Cs3I2Br (C2/m): adjusting the biaxial strain in the (010) plane to match a given band gap

Here is a search problem. For Cs3I2Br (C2/m), at which biaxial strain in the (010) plane does the band gap come to 3.70 eV within 0.01 eV? The runs use PBEsol in VASP. The available settings are limited to 0, +1, +2 and +3 %.

We start at +1 %. The result is 3.76 eV. We are above the target and need a second point to find the direction. At 0 %, the result is 3.82 eV. Drawing a straight line through the last two points, we expect the target near +2.0 %. We run the closest setting, +2 %, and get 3.70 eV. This is within the tolerance, so the search ends here.